# Number of layers as a route to a target minimum direct gap in In2SeS (P3m1)

Calculations with PBE+D3 in SIESTA 5.4.2 serve to find the number of layers that brings the minimum direct gap of In2SeS (P3m1) to 0.866 eV, to within 0.050 eV. The calculations rest on structures relaxed earlier with PBE+D3(BJ). Calculations are available only at 1, 2, 3 and 4 layers, so the answer must be chosen from these settings.

At 1 layer, the starting point, the result is 1.935 eV. A value above the target at the extreme first setting leaves only the settings on one side. Of these, 3 layers comes next and yields 1.040 eV. The change was in the right direction yet fell short, and 4 layers is tried next, with 0.863 eV as the result. This meets the target of 0.866 eV within the tolerance, and no further runs are needed.